The question is which pressure brings the lattice parameter c of VCu3O4 (I-42m) to 8.9929 Å, within 0.0080 Å. It is answered by PBE calculations carried out with VASP. Runs are available at 0, 2, 4 and 6 GPa and at no intermediate or further settings.

Starting at 0 GPa, the calculated value is 9.0517 Å.
Because pressure usually shortens the lattice parameters, a value that is too high indicates which side to search. The next setting was 2 GPa, and the result was 8.9982 Å.
This is within the tolerance, so the search ends after two runs.